For Li2TaNbO6 (C2), the uniaxial stress depends on the strain along [010] under uniaxial stress. The aim is a uniaxial stress of −2.31 GPa, within 0.30 GPa. We calculate it with PBEsol in VASP 6.6.1. Calculations are available only at the following settings: -2, -1, +1 and +2 %.

At −2 %, the starting point, the value is −3.15 GPa. So far the result is too low. It is known that more stretching needs more tensile stress. The search therefore moves to +1 %. The value there is 1.63 GPa.

Between −2 % and +1 % the value must pass the target. The setting −1 % lies in that interval. It gives −1.59 GPa. The target of −2.31 GPa falls between the results of −2 % and −1 %, which are adjacent settings. Both miss the tolerance. We therefore report −1 % as the closest, with −1.59 GPa. A linear estimate gives about −1.5 % for the target.

The runs described so far are gathered in the table below, in their original order.

```
strain (%)  uniaxial stress (GPa)
−2                          −3.15
1                            1.63
−1                          −1.59
```